Which of the crystals of two elements has the wanted refractive index

Among 9 crystals of two elements, we look for one with a refractive index within 0.030 of 1.409. Calculations with r2SCAN in the unnamed code are run for one candidate at a time. Earlier calculations give the minimum direct gap of each candidate, as listed in the table below.

```
candidate    structure  minimum direct gap (eV)
SiO2          P4_12_12                    6.345
BaTe         rock salt                    2.363
BaC2              C2/m                    2.543
CdS        zinc blende                    1.544
HfO2          I4_1/amd                    5.273
GeO2             Fd-3m                    3.763
CaC2              C2/m                    3.105
MgF2          P4_2/mnm                    8.070
CaF2             P-62m                    7.859
```

In crystals of two elements, as earlier results show, the refractive index is mostly lower where the minimum direct gap is larger. This points to which candidate to take. The search starts with BaTe, which gives 2.303. To bring the value down, we pick a crystal whose minimum direct gap is larger: MgF2, at 8.070 eV. The result is 1.397. This crystal meets the target of 1.409 within the tolerance, so it is the one we wanted.